The search covered 17 crystals that contain selenium, and the aim was a minimum direct gap of 1.87 eV, within 0.05 eV. The minimum direct gap was obtained for each candidate in turn with GFN1-xTB in tblite.

Previous calculations supplied the mean nearest-neighbour distance of all candidates, which are set out in the following table.

| candidate | structure | mean nearest-neighbour distance (Å) |
|---|---|---|
| W3MoSe4S4 | Pm | 2.4554 |
| W2SeS3 | Pmm2 | 2.4336 |
| W2Mo2SeS7 | Pm | 2.4310 |
| W4SeS7 | P3m1 | 2.4258 |
| W3MoSe3S5 | Pm | 2.4447 |
| W2Mo2Se3S5 | Cm | 2.4480 |
| W3SeS5 | Cm | 2.4266 |
| W2Mo2SeS7 | P3m1 | 2.4417 |
| WMoSe2S2 | R3m | 2.4757 |
| ZrSe2 | Pca2_1 | 2.6598 |
| Mo4Se5S3 | Cm | 2.5101 |
| W4SeS7 | Pm | 2.4239 |
| W2SeS3 | R3m | 2.4355 |
| W3MoSe8 | P-6m2 | 2.5316 |
| W4Se7S | Pm | 2.4936 |
| Zr3HfSe8 | P1 | 2.6662 |
| W4Se7S | Cm | 2.4936 |

Earlier results for crystals that contain selenium had shown that those with a larger mean nearest-neighbour distance mostly had a smaller minimum direct gap, and this guided the choice. A first calculation, for W2SeS3 (Pmm2), gave a minimum direct gap of 1.65 eV. The result fell short of the target, and a candidate with a smaller mean nearest-neighbour distance was chosen, W4SeS7 (Pm) at 2.4239 Å. This gave 1.90 eV. With this, the crystal in question had been found, and the search concluded.